The task is to find, among 12 crystals that contain cadmium, one with a bulk modulus of 62.0 GPa, within 1.0 GPa. Candidates are calculated one by one with PET-MAD-S 1.6 in UPET. Below are the candidates with their mean nearest-neighbour distance, taken from earlier calculations.

| candidate | structure | mean nearest-neighbour distance (Å) |
|---|---|---|
| ZnCd2S3 | I-4m2 | 2.446 |
| Cd2Hg2TeSeS2 | Pm | 2.614 |
| CdCu2SnSe2S2 | C2 | 2.382 |
| Cd2SnPb2Se5 | R3m | 2.934 |
| Cd3Sn2PbS6 | Pm | 2.722 |
| ZnCdSeS | Pmm2 | 2.437 |
| Mg2Cd3Te4S | Cm | 2.699 |
| Cd2SnPbP4 | I-4 | 2.551 |
| Zn3CdS4 | P-43m | 2.369 |
| Mg3Zn4Cd2Se9 | Cm | 2.501 |
| Mg2ZnCdS4 | I-42m | 2.395 |
| K2ZnCdSb2 | P-6m2 | 3.048 |

The choice is guided by earlier results. For crystals that contain cadmium, a larger mean nearest-neighbour distance mostly means a lower bulk modulus. The search begins with K2ZnCdSb2. The result is 25.0 GPa. This is too low. The next candidate should have a smaller mean nearest-neighbour distance. CdCu2SnSe2S2, at 2.382 Å, gives 61.9 GPa. This crystal is the one we were looking for. The search ends after two runs.